Using PBE in GPAW, we searched for the share of In replaced by Al at which GaIn3Se4 (single layer) has a film height of 5.02 Å, within 0.02 Å. Only 0, 33.3, 66.7, 83.3 and 100 % are available as settings for the runs.

At 66.7 %, the result is 5.15 Å. The value exceeds the target. A second run at 83.3 % gives 5.02 Å. The result is close enough to 5.02 Å, so no further runs were needed.